# Finding the biaxial strain in the (001) plane at which BiO2 (C2/c) has the desired band gap

Calculations with evGW0@r2SCAN, run in VASP, are used to find the biaxial strain in the (001) plane that gives BiO2 (C2/c) a band gap of 2.44 eV within 0.02 eV. Before these calculations, the structures were relaxed with r2SCAN, which is not the method used here. The runs are restricted to the settings 0, +1, +2 and +3 %. Intermediate values cannot be computed.

The first run, at +2 %, gives 2.34 eV. This is too low. One run does not show which direction to take, so a second run is made at 0 %. It gives 2.56 eV.

Drawing a straight line through the last two results places the target at about +1.1 %. The run is made at +1 %, the nearest setting, and gives 2.45 eV. This agrees with the target of 2.44 eV within the tolerance. The search stops.

The following table gives every run described so far, in order of execution.

| strain (%) | band gap (eV) |
|---|---|
| 2 | 2.34 |
| 0 | 2.56 |
| 1 | 2.45 |